Our search covers 12 point defects in crystals that contain silicon. The target is a substitution energy of 3.319 eV with a tolerance of 0.100 eV. Each step is one calculation with r2SCAN in VASP.

Earlier calculations provide a useful starting point. The table lists the change in volume per atom of every candidate.

| candidate | crystal structure | defect | change in volume (%) |
|---|---|---|---|
| Si2GeSnO8 | P1 | Al-doped, cell of 24 atoms | 3.009 |
| SrSi2 | P4_132 | La-doped, cell of 48 atoms | -0.238 |
| Ta3SiGe5 | C2 | Nb-doped, cell of 27 atoms | 0.028 |
| SrAl2Si2 | P-3m1 | Ga-doped, cell of 30 atoms | -0.097 |
| Si3Ge3C2 | P3m1 | Sn-doped, cell of 32 atoms | 1.689 |
| CoSi2 | fluorite | Ti-doped, cell of 24 atoms | 1.923 |
| Si | diamond | Sb-doped, cell of 54 atoms | 0.887 |
| BaSi6N8O | Imm2 | Al-doped, cell of 32 atoms | 1.589 |
| W2MoSi6 | C222 | V-doped, cell of 36 atoms | -0.511 |
| TiSiC2 | P6_3mc | In-doped, cell of 32 atoms | 3.113 |
| Si3Ge | Pmma | Ga-doped, cell of 32 atoms | 0.487 |
| MgCuSi | P-62m | Sn-doped, cell of 27 atoms | 2.793 |

Earlier results for point defects in crystals that contain silicon show that those with a larger change in volume per atom mostly have a higher substitution energy. We use this to guide the choice. We begin with Ga-doped Si3Ge. Its substitution energy comes out as 0.620 eV. The result falls short of the target. So we look for a larger change in volume per atom and take Al-doped Si2GeSnO8, with 3.009 %. Its result is 2.719 eV. We are below the target, so the next crystal should have a larger change in volume per atom. In-doped TiSiC2 fits, with 3.113 %, and gives 3.275 eV. This is within the tolerance of the target, so this crystal is the one we were looking for.